### Band gap of Cs2ZnSeSO6 (R-3m) as a function of biaxial strain in the (0001) plane

The aim is to find the biaxial strain in the (0001) plane at which the band gap of Cs2ZnSeSO6 (R-3m) reaches 3.60 eV, within 0.02 eV. This is determined from PBEsol calculations in VASP. The available settings are limited to -0.5, 0, +0.5 and +1 %.

At 0 %, the first calculation gives 3.54 eV.

Too low so far. To find out which way to go, a second run is made at +1 %, with the result 3.32 eV.

A straight line through the last two runs reaches the target at about -0.27 %. The nearest available setting is -0.5 %, which gives 3.65 eV.

No setting meets the target. -0.5 % and 0 % are neighbouring settings whose results bracket 3.60 eV, but neither lies within the tolerance. The closer one is -0.5 %, with 3.65 eV. A straight line between the two results reaches 3.60 eV at about -0.27 %.

The table below lists all runs described above in the order they were performed.

<table>
<tr><th>strain (%)</th><th>band gap (eV)</th></tr>
<tr><td>0</td><td>3.54</td></tr>
<tr><td>1</td><td>3.32</td></tr>
<tr><td>-0.5</td><td>3.65</td></tr>
</table>